At which pressure does the density of AlNi (CsCl type) reach 5.93 g/cm³, within 0.01 g/cm³? Calculations with PBE in VASP 6.6.1 answer this. Calculations are available only at the following settings: 0, 1.5, 3 and 6 GPa.

We start at 0 GPa and obtain 5.87 g/cm³. The value so far is too low. Since pressure raises the density, the next run moves to 3 GPa, which gives 5.98 g/cm³. From the last two runs, a linear estimate gives about 1.6 GPa. The closest available setting, 1.5 GPa, yields 5.93 g/cm³. With this value inside the tolerance, no further runs are needed.

The following table summarises each of these runs in the order in which they were made.

```
pressure (GPa)  density (g/cm³)
0                          5.87
3                          5.98
1.5                        5.93
```